**Band gap across crystals of four elements**

Which of 12 crystals of four elements gives a band gap of 1.390 eV? We accept results within 0.200 eV. Calculations use r2SCAN0 in VASP, one candidate at a time. Structure relaxation was done separately, with r2SCAN. For all candidates, the mean atomic mass is known in advance:

| candidate | structure | mean atomic mass (u) |
|---|---|---|
| Ga2CuAgSe4 | I-4 | 78 |
| GaSbTeS2 | Imm2 | 77 |
| LuSc2AlO6 | P-6m2 | 39 |
| V2GaInO8 | P2 | 35 |
| CsScTl2F6 | I4/m | 70 |
| Li2YSbSe4 | P2/m | 68 |
| TiCu2HgS4 | I-42m | 63 |
| InGe4Bi3Te10 | Pm | 128 |
| ScAlBN3 | P3m1 | 21 |
| Cd2Pb3Te2Se3 | C2/m | 134 |
| Cd2Ge2AsP3 | C2 | 67 |
| Ba2HfTiO6 | P4/mmm | 60 |

The choice is guided by earlier results for crystals of four elements. They show that a higher mean atomic mass mostly comes with a smaller band gap.

1. The first candidate is Ga2CuAgSe4. Its band gap comes out as 2.171 eV.
2. The result is above the target. The next candidate should have a higher mean atomic mass. We take InGe4Bi3Te10, whose mean atomic mass is 128 u, and get 1.483 eV.

The result is close enough to the target. So this crystal is the one we wanted.